The aim is to find which of 10 crystals of space group Pmmm has a maximum zone-centre phonon frequency without LO shift of 382.6 cm⁻¹, within 20.0 cm⁻¹. The maximum zone-centre phonon frequency without LO shift is calculated with PET-OMAD-S in UPET, one candidate at a time.

Values of the mean nearest-neighbour distance for the candidates are known from earlier calculations and are collected below.

<table>
<tr><th>candidate</th><th>mean nearest-neighbour distance (Å)</th></tr>
<tr><td>Ti2Nb2CN3</td><td>2.1413</td></tr>
<tr><td>Zr2TaVSi4</td><td>2.5810</td></tr>
<tr><td>TiNb7N8</td><td>2.1644</td></tr>
<tr><td>Ti2VWSi4</td><td>2.5054</td></tr>
<tr><td>CsSnI2Cl</td><td>3.1591</td></tr>
<tr><td>CsGeI2Cl</td><td>3.0125</td></tr>
<tr><td>Sn6Te3SeS2</td><td>3.0154</td></tr>
<tr><td>TiTaMo2</td><td>2.7037</td></tr>
<tr><td>Al3CuPtRu</td><td>2.4659</td></tr>
<tr><td>CsPbI2Cl</td><td>3.2112</td></tr>
</table>

In earlier results for crystals of space group Pmmm, those with a larger mean nearest-neighbour distance mostly had a lower maximum zone-centre phonon frequency without LO shift. The search relies on this trend when choosing candidates. The first candidate is TiTaMo2, whose maximum zone-centre phonon frequency without LO shift comes out as 287.7 cm⁻¹. Since the result is below the target, a crystal with a smaller mean nearest-neighbour distance is chosen next. This is Ti2VWSi4, whose mean nearest-neighbour distance is 2.5054 Å, and its result is 413.2 cm⁻¹. A straight line fitted to the previous two results reaches the target at a mean nearest-neighbour distance of about 2.5538 Å. Of those not yet calculated, Zr2TaVSi4 (2.5810 Å) comes nearest and yields 375.9 cm⁻¹. This crystal meets the target of 382.6 cm⁻¹ within the tolerance, and the search ends after three runs.